The effective electron mass of 8 crystals that contain carbon is calculated one candidate at a time, with LDA in VASP 6.6.1, until one comes within 0.010 mₑ of 0.363 mₑ. These calculations used structures relaxed in advance with PBEsol.

For each candidate, the band gap has been determined in earlier calculations:

```
candidate   structure  band gap (eV)
Hf2CO6             C2          3.901
SiGe2CN4O2         P1          3.599
ZnSiCS            R3m          0.826
ZrSiC2            R3m          0.922
SnC2O6             C2          2.638
Si2CO6             C2          6.087
VAlC2             R3m          0.809
Na3AlSeC         Ima2          0.484
```

Previous results for crystals that contain carbon show band gap and effective electron mass rising together in most cases, those with a larger band gap having a larger effective electron mass. This was used to direct the search.

For the first candidate, SnC2O6, the effective electron mass comes out as 0.685 mₑ. To lower the result, a candidate with a smaller band gap is selected: ZnSiCS (0.826 eV), giving 0.320 mₑ. A linear estimate based on the two most recent results suggests a band gap near 1.039 eV. Calculated next is ZrSiC2, the nearest remaining at 0.922 eV, giving 0.484 mₑ. Within the set of candidates, the search produced no match. According to the results and the rule governing the search, a band gap between 0.826 eV and 0.922 eV would be required. No untried candidate has a value in this interval. The result closest to it was 0.320 mₑ, for ZnSiCS.